Locating a given band gap among crystals of 5 elements

Among 14 crystals of 5 elements, a crystal with a band gap of 1.439 eV, to within 0.200 eV, was sought. Candidates were calculated one after another with rSCAN, using GPAW. These calculations were performed on structures relaxed in advance with r2SCAN. The mean atomic mass of each candidate was already known and is listed in the following table.

| candidate | structure | mean atomic mass (u) |
|---|---|---|
| Ga4BiSbAsP | Cm | 89.44 |
| ZnCuAgSnS4 | I-4 | 60.47 |
| ZnCuAgGeS4 | I-4 | 54.71 |
| CsRbPdBr5Cl | Imm2 | 84.42 |
| TiZnCuAgS4 | I-4 | 51.61 |
| LiLaCdSbAs | Pmmm | 90.99 |
| TaNbWMoN4 | Pmm2 | 76.21 |
| Ta2Nb2WMoP6 | Amm2 | 84.45 |
| BaCaZrHfO6 | F-43m | 54.31 |
| CsRbPdBr5F | Imm2 | 82.59 |
| Zr2Hf4SiGeO16 | P-4m2 | 52.21 |
| Ga2B2SbAsN2 | Pm | 48.22 |
| KBaNbSnO6 | F-43m | 48.40 |
| ScAl4Ga2InP8 | Pm | 40.93 |

Earlier work on crystals of 5 elements had shown a general tendency for a higher mean atomic mass to accompany a smaller band gap, and the search followed this tendency.

The first candidate was LiLaCdSbAs, whose band gap came out as 0.000 eV. To raise the result, a candidate with a lower mean atomic mass was selected, namely TaNbWMoN4 (76.21 u). It gave 0.000 eV. As the value fell short of the target, the next candidate was ZnCuAgSnS4, whose mean atomic mass was lower at 60.47 u. The result was 0.323 eV. The value lay below the target, so the search moved to a lower mean atomic mass. For Ga2B2SbAsN2, with 48.22 u, the calculation gave 0.000 eV. For Ga2B2SbAsN2, the result moved in the wrong direction, so the mean atomic mass alone did not determine the outcome. Being too low, the result led to the choice of ScAl4Ga2InP8, a crystal with a lower mean atomic mass of 40.93 u, which yielded 1.384 eV. The crystal was therefore the one sought, and the search concluded.